# Screening crystals that contain antimony by band gap

Which of these 15 crystals that contain antimony has a band gap of 2.4 eV, give or take 0.1 eV? We work through them one by one with MS2 runs in VASP 6.6.1. Structures come from an earlier relaxation with PBEsol. Known mean atomic mass values for the candidates:

\begin{tabular}{lrr}
\hline
candidate & structure & mean atomic mass (u) \\
\hline
Mg4SbNCl2 & I-4m2 & 38.0 \\
CaSb2O6 & P-31m & 42.2 \\
LiSbTe2 & R-3m & 96.0 \\
TaNb3Sb4 & Pmm2 & 118.3 \\
GaInSb2 & R3m & 107.0 \\
GaPd2Sb & Pmn2\_1 & 101.1 \\
AlInSbP & P3m1 & 73.6 \\
AgSbSe2 & R-3m & 96.9 \\
AgAuPd2Sb2 & P3m1 & 126.9 \\
SbO2 & C2/c & 51.3 \\
Mg4SbI2N & I-4m2 & 60.8 \\
Ca4BiSbO & I4mm & 72.4 \\
SrSb2O6 & P-31m & 47.5 \\
Ga2SbAs & R3m & 84.0 \\
Ga3InSb2As2 & Pm & 89.7 \\
\hline
\end{tabular}

Among crystals that contain antimony, a higher mean atomic mass mostly goes with a smaller band gap in earlier results. We use that to guide the choice.

First candidate: TaNb3Sb4, with a band gap of 0.0 eV. Below target. Next is Mg4SbI2N, with a lower mean atomic mass (60.8 u). Result: 0.2 eV. That falls short. Trying a lower mean atomic mass with CaSb2O6 (42.2 u) gives 3.2 eV. Drawing a straight line through the two latest points suggests a mean atomic mass near 47.2 u. So next is SrSb2O6 (47.5 u): 3.3 eV. That went the wrong way for SrSb2O6. Mean atomic mass clearly isn't the whole story, but the search goes on. Since the value exceeds the target, the next candidate is SbO2, whose mean atomic mass is higher at 51.3 u. Its result is 2.4 eV. That settles it: this is the crystal we were looking for.